# Screening crystals that contain cobalt by maximum zone-centre phonon frequency without LO shift

We look for a crystal with a maximum zone-centre phonon frequency without LO shift of 375.5 cm⁻¹, within 10.0 cm⁻¹. There are 9 crystals that contain cobalt to choose from. Each candidate is calculated on its own, with HSE06 in the unnamed plane-wave code.

Earlier calculations provide one more number per candidate, the bulk modulus. See the table.

```
candidate   structure  bulk modulus (GPa)
Al4CoNi2Ir       Pmmm                 195
ZrCoGe2        P4/nmm                 141
Hf2Co          I4/mcm                 140
Ta2Al3Co         R-3m                 188
TiCo2Si2       I4/mmm                 205
V7Co           I4/mmm                 221
NbAl5Co4       P4/mmm                 191
Nb2CoSi2         Immm                 230
FeCo2Pb       Heusler                 105
```

Among crystals that contain cobalt, the maximum zone-centre phonon frequency without LO shift is mostly higher where the bulk modulus is higher. This is known from earlier results. We choose candidates with it in mind.

The first candidate is TiCo2Si2. The calculation gives 565.8 cm⁻¹. This is too high. So we pick a crystal with a lower bulk modulus: ZrCoGe2, with 141 GPa. It gives 325.1 cm⁻¹. Too low. We move to a higher bulk modulus and choose Ta2Al3Co, whose bulk modulus is 188 GPa. The result is 549.7 cm⁻¹. After three runs, no crystal was found. The results point to a bulk modulus from 141 GPa to 188 GPa. None of the remaining candidates falls in this window. ZrCoGe2 came closest, at 325.1 cm⁻¹.